Below, the biaxial strain in the (001) plane is varied for Al8Si3C3 (Cm) until its mean nearest-neighbour distance lies within 0.0020 Å of 2.1511 Å. The calculations were done in UPET with PET-OMat-S. Keep in mind that runs exist for -2, -1, 0, +1 and +2 % only.

Starting at -2 %, we obtain 2.1359 Å. We know that stretching a crystal usually moves its atoms apart. With the value too low, the next run uses 0 % and gives 2.1522 Å. With this result the target of 2.1511 Å is met, and the search ends.